For CdTe (zinc blende), we search for the share of Cd replaced by Hg that brings the longitudinal speed of sound to 2.500 km/s, accepting any result within 0.020 km/s. All runs use PET-MAD-S 1.6 in UPET. Runs are available at 0, 25, 50, 75 and 100 % and at no other settings.

The first run, at 50 %, gives 2.744 km/s. Since the result is above the target and one run gives no direction, we add a run at 25 %, which yields 2.794 km/s.

Because the last step moved the result away from the target, we go the other way, to 100 %. The result is 2.512 km/s. The result is close enough to the target of 2.500 km/s, and no further runs are needed.